**Electron affinity of AlN (zinc blende) versus thickness of a film with (110) faces: search for a target value**

Target: an electron affinity of 2.78 eV for AlN (zinc blende), within 0.02 eV. The thickness of a film with (110) faces is varied, and each run is calculated with RPBE in VASP. The crystal structures were relaxed beforehand with r2SCAN. The available settings are limited to 6.2, 9.3, 12.4 and 15.5 Å.

At 12.4 Å, the first run yields 2.68 eV. The value is too low. With a single run the direction is unclear, so a second run is made at 15.5 Å. It gives 2.63 eV.

That step led away from the target. Reversing to 9.3 Å gives 2.78 eV. The result meets the target of 2.78 eV within tolerance, so the search stops here, after three runs.